Our aim was to tune the share of Lu replaced by In until the band gap of LuGaO3 (R3) came within 0.1 eV of 3.2 eV. All runs were done in the unnamed plane-wave code with HSEsol. The geometries were relaxed first, using PBEsol, and then kept fixed for these calculations. Our choice was restricted to the settings we could actually run, which were 0, 25, 50, 75 and 100 %.

We started at 75 % and got 3.5 eV. The value is above the target, but from a single run we do not know in which direction to move. A second run at 100 % gives 3.2 eV. This meets the target of 3.2 eV within the tolerance, which ends the search.